## Screening crystals of space group R-3 by Debye temperature

Which of 13 crystals of space group R-3 has a Debye temperature of 537 K, within 10 K? To find out, I calculated the Debye temperature of the candidates one at a time with MACE-MPA-0 in MACE 0.3.16.

From earlier calculations, the mean nearest-neighbour distance of every candidate is already known. The values are as follows.

| candidate | mean nearest-neighbour distance (Å) |
|---|---|
| Sc2GaInO6 | 2.0442 |
| Li2PtOsO6 | 1.9432 |
| MgZrB2O6 | 1.5391 |
| TaAg2SbO6 | 2.1001 |
| Sc2TeO6 | 1.9574 |
| ScGaBi2O6 | 2.1119 |
| RbSn2As3O12 | 1.8219 |
| CaSnO3 | 2.1282 |
| Sr2LaIrO6 | 2.1413 |
| Na2NbSbO6 | 2.0750 |
| SiSn3O8 | 1.9166 |
| ScInBi2O6 | 2.1953 |
| ScAlBi2O6 | 2.0577 |

Among crystals of space group R-3, a larger mean nearest-neighbour distance has mostly gone together with a lower Debye temperature in earlier results, and this guided the search.

1. I began with CaSnO3, whose Debye temperature came out as 463 K.
2. That is too low, so I took a crystal with a smaller mean nearest-neighbour distance next: Sc2GaInO6, with a mean nearest-neighbour distance of 2.0442 Å. It gave 533 K.

The search can stop here, as this crystal matches the target value, 537 K.